### Finding the biaxial strain in the (11-20) plane at which SiO2 (P6_322) reaches a target mean nearest-neighbour distance

The mean nearest-neighbour distance of SiO2 (P6_322) depends on the biaxial strain in the (11-20) plane. Using Tersoff in LAMMPS, we search for the setting that brings it to 1.6415 Å, within 0.0004 Å. Only the settings -1.5, -0.75, 0, +0.75 and +1.5 % can be used in the calculations.

At 0 %, the calculation yields 1.6383 Å.

Because the current value is too low and stretching a crystal usually moves its atoms apart, the setting is moved accordingly. The run at +0.75 % gives 1.6417 Å.

Since this is within the tolerance, the search is complete.